Task: tune the pressure until MgCoO2 (R-3m) has a lattice parameter c of 14.61 Å, within 0.01 Å. All runs are PBEsol in the unnamed plane-wave code. The available settings are limited to 0, 2, 4, 6 and 8 GPa, and the answer must be sought among these.

We started at 0 GPa and got 14.70 Å.

4 GPa is the next setting to try, since the current value is too high and pressure usually shortens the lattice parameters. It comes out at 14.61 Å.

That is within the tolerance, so the search stops here after two runs.